### The pressure that gives GaAlP2 (P3m1) a chosen minimum direct gap

The task is to find a pressure for GaAlP2 (P3m1). At that pressure, the minimum direct gap should be 3.228 eV, within 0.005 eV. Calculations with PBE0@PBE in GPAW 26.7.0 answer this. Before these calculations, the structures were relaxed. The method for that step was PBEsol. The settings at which a calculation may be performed are restricted to 0, 0.5, 1 and 2 GPa.

A first calculation at 0 GPa gives 3.125 eV.

An end setting was tried first, and the value was too low. The remaining settings all lie on one side of it. Next comes 1 GPa, which gives 3.178 eV.

A straight line through the last two runs reaches the target at about 1.94 GPa. The nearest available setting is 2 GPa. It gives 3.228 eV.

This result is within the tolerance. In total the search used three runs.